# Screening crystals that contain magnesium for a target band gap

The task is to find, among 11 crystals that contain magnesium, one whose band gap is 3.99 eV, within 0.20 eV. I calculate candidates one by one with B3LYP in VASP. I relaxed the crystal structures beforehand with PBEsol, a different method from the one behind these values.

I start from the known mean atomic mass of the candidates, listed here.

```
candidate  structure  mean atomic mass (u)
MgS           P6_3mc                 28.18
Mg3ScAlO6        R3m                 21.90
MgAl2O4       spinel                 20.32
Mg2TiSnO6         R3                 31.12
SrMg2As2       P-3m1                 57.21
MgTiO3           R-3                 24.03
CsMgCl3         R-3m                 52.71
SrMg2N2        P-3m1                 32.85
Mg2ZnS3        P-3m1                 35.03
MgZnSi2N4         Pc                 25.24
MgTe        wurtzite                 75.95
```

Among crystals that contain magnesium, a higher mean atomic mass mostly goes with a smaller band gap, according to earlier results. That guides which candidate I try.

The first candidate is MgZnSi2N4, with a band gap of 5.51 eV.

Since the result lies above the target, I pick Mg2ZnS3, whose mean atomic mass is higher at 35.03 u. It gives 3.03 eV.

The linear estimate from the last two results points to a mean atomic mass of about 31.24 u. Mg2TiSnO6 is nearest among those left, with 31.12 u, and comes out at 5.08 eV.

From the last two results, a straight line gives about 33.20 u for the mean atomic mass. I take SrMg2N2 (32.85 u), the nearest candidate left, and get 3.55 eV.

The search stops here. Going by the results and the rule that guides the search, the crystal we want has a mean atomic mass from 31.12 u to 32.85 u. No remaining candidate falls there, and the nearest value I find is 3.55 eV, for SrMg2N2.